### The band gap of crystals of space group P1 and the search for a wanted value

Which of 8 crystals of space group P1 has a band gap of 1.533 eV, within 0.090 eV? To answer this, PBEsol+D3 calculations are run in GPAW on one candidate after another. Structural relaxation had been carried out with PBEsol before the properties were calculated.

For all candidates the mean atomic mass is available in advance, as shown below.

| candidate | mean atomic mass (u) |
|---|---|
| Si3SnSe4S4 | 53.9 |
| TeH2O3 | 29.6 |
| SiSeS | 46.4 |
| Al2Ga4As3P3 | 54.2 |
| SiSnSe2S2 | 61.5 |
| ZnCdHg10Te12 | 154.8 |
| SiSn3Se4S4 | 69.0 |
| ZnHg5Te6 | 152.8 |

The choice was guided by a trend seen in earlier results for crystals of space group P1, namely that a higher mean atomic mass mostly comes with a smaller band gap. The search begins with SiSnSe2S2, for which the calculation gives 1.637 eV. As this is above the target, the next candidate is ZnHg5Te6, whose mean atomic mass of 152.8 u is higher. Its calculation yields 0.364 eV. The last two results define a straight line that reaches the target at a mean atomic mass of about 69.0 u. Of the candidates not yet calculated, SiSn3Se4S4 (69.0 u) is closest, and its result is 1.575 eV. The result agrees with the target of 1.533 eV within the tolerance, and the search among the crystals ends here.